Our target is a Fermi velocity of 5.220 ×10⁵ m/s for MgScAg2 (Heusler), within 0.007 ×10⁵ m/s, and the setting to vary is the biaxial strain in the (110) plane. Each run is a WC calculation in FLEUR MaX-R8.1. The structures used here come from an earlier relaxation with PBEsol, a different method from the one used for the values. Only certain settings are open to the calculations here, namely -3.6, -2.4, -1.2 and 0 %.

A first calculation at −3.6 % comes out at 5.073 ×10⁵ m/s. The search began at an extreme setting, and the result came out too low. That leaves settings on one side only. Trying −2.4 % next gives 5.148 ×10⁵ m/s. If the last two results are joined by a straight line, the target lies at about −1.2 %. The nearest setting available, −1.2 %, gives 5.192 ×10⁵ m/s. The linear estimate from the two latest runs is about −0.4 %. Running at 0 %, the nearest possible setting, gives 5.217 ×10⁵ m/s. That is within the tolerance, so the search stops here.